**Tuning the in-plane stress of Ti2SnPbO6 (P4mm) by biaxial strain in the (110) plane**

Target: an in-plane stress of -1.69 GPa for Ti2SnPbO6 (P4mm), within 0.20 GPa. I vary the biaxial strain in the (110) plane and calculate with r2SCAN, using VASP 6.6.1. The available settings are -1.5, -0.75, +0.75 and +1.5 %, and nothing in between.

First run, at -0.75 %: -1.03 GPa. So far the result is too high. I know that more stretching needs more tensile stress. That points to -1.5 %, and there I got -2.15 GPa. Neither -1.5 % nor -0.75 % is within the tolerance, although the target falls between their results. Closest: -1.5 %, giving -2.15 GPa. Linear interpolation puts -1.69 GPa at about -1.19 %.